What share of Ge replaced by Pb puts the formation energy of ScTaGe4 (F222) at 0.13 eV/atom? Within 0.02 eV/atom is good enough. We try settings one by one with PET-OMAD-S in UPET. Runs are possible at 0, 25, 50, 75 and 100 %. That's the full list.

Start with 75 %. It comes out at 0.08 eV/atom. That's too low. One run doesn't tell us which way to go. So we try 25 % next. It gives -0.17 eV/atom. That moved us away from the target. So next is 100 %, on the other side. We get 0.14 eV/atom. That is inside the tolerance. We end the search after three runs. Interpolated between the runs, the setting for exactly 0.13 eV/atom is about 95.8 %.